**Selecting from crystals of space group Pnma by minimum direct gap**

Using AM05 in VASP 6.6.1, candidates from 9 crystals of space group Pnma are calculated one after another until one has a minimum direct gap of 2.77 eV, within 0.10 eV. The geometries come from an earlier relaxation with PBEsol. Each candidate's mean atomic mass is known beforehand, as listed below.

| candidate | mean atomic mass (u) |
|---|---|
| ZrO2 | 41.1 |
| CaTiO3 | 27.2 |
| CsSO2F | 43.2 |
| CsPbI3 | 144.2 |
| SnSeO4 | 43.6 |
| In2O3 | 55.5 |
| SnTeO4 | 51.7 |
| SnSO4 | 35.8 |
| YAlO3 | 32.8 |

Earlier results show a pattern for crystals of space group Pnma. Those with a higher mean atomic mass mostly have a smaller minimum direct gap, which guides the next pick.

First: CsSO2F, with a minimum direct gap of 4.64 eV.

Too high, so next is In2O3, with its higher mean atomic mass (55.5 u). It comes out at 0.40 eV.

Joining the last two results by a straight line points to a mean atomic mass of about 48.6 u. Among the rest, SnTeO4, at 51.7 u, is closest. Its result is 1.53 eV.

The result falls short, so the search moves to a lower mean atomic mass: SnSeO4 (43.6 u) yields 2.75 eV.

This is the crystal the search was for, and no further candidate is checked.